# Which of the crystals of space group P-4m2 that contain carbon has the wanted Young's modulus

We search 14 crystals of space group P-4m2 that contain carbon for a Young's modulus of 124 GPa, within 6 GPa. Candidates are calculated one by one with PET-OMat-S in UPET. From earlier calculations, the candidates have these mean nearest-neighbour distances:

```
candidate    mean nearest-neighbour distance (Å)
Si3C                                      2.0697
Al2CO                                     1.9416
SiC3                                      1.6992
Mn3In2Re3C2                               2.1895
Mg2Co3Ni3C2                               2.0472
GePb4C3                                   2.4011
Li2Co3Ni3C2                               2.0127
Ti3V3Tl2C2                                2.2478
In2Co3Ni3C2                               2.0817
Si4GeC3                                   1.9704
GeSn4C3                                   2.2844
Ge3C                                      2.1816
Sc2Fe3Ru3C2                               2.1291
TiSi3C4                                   1.9168
```

In crystals of space group P-4m2 that contain carbon, a larger mean nearest-neighbour distance tends to come with a lower Young's modulus. Earlier results show this, and it steers the next pick.

The first calculation, for In2Co3Ni3C2, gives a Young's modulus of 177 GPa. The value is too high. Next comes Ge3C, whose mean nearest-neighbour distance is larger, at 2.1816 Å. It gives 125 GPa. So this crystal is the one. The search took two runs.